### Tuning the minimum direct gap of ZnS (zinc blende) through the biaxial strain in the (001) plane

Question: at which biaxial strain in the (001) plane does the minimum direct gap of ZnS (zinc blende) reach 1.97 eV, within 0.01 eV? Calculations with LDA in Quantum ESPRESSO answer it. Settings are limited to 0, +0.8, +1.6 and +2.4 %.

At 0 %, the first run gives 2.11 eV. Because the first run already sits at the end of the available range and its result is too high, the search continues on the one remaining side with +0.8 %, which yields 2.04 eV. A straight line through the two latest runs hits the target at about +1.60 %. At +1.6 %, the nearest available setting, the result is 1.97 eV. The result is within tolerance, which ends the search after three runs.